## Adjusting the biaxial strain in the (001) plane to give TaNb2VN4 (Pmm2) a chosen volume per atom

Here I looked for the biaxial strain in the (001) plane that gives TaNb2VN4 (Pmm2) a volume per atom of 10.70 Å³, allowing a deviation of 0.02 Å³. All runs used r2SCAN+rVV10 in VASP. Since the calculations can only be done at 0, +1, +2 and +3 %, the question really comes down to which of these settings gets closest.

I started at 0 %, which gives 10.40 Å³. The current result is too low, and stretching a crystal usually gives it more volume. Putting those two together, the next setting to try was +1 %. It gave 10.54 Å³. A straight line through the last two runs reaches the target at about +2.1 %. The nearest setting available is +2 %, which gives 10.70 Å³. That is within the tolerance, so the search stops here.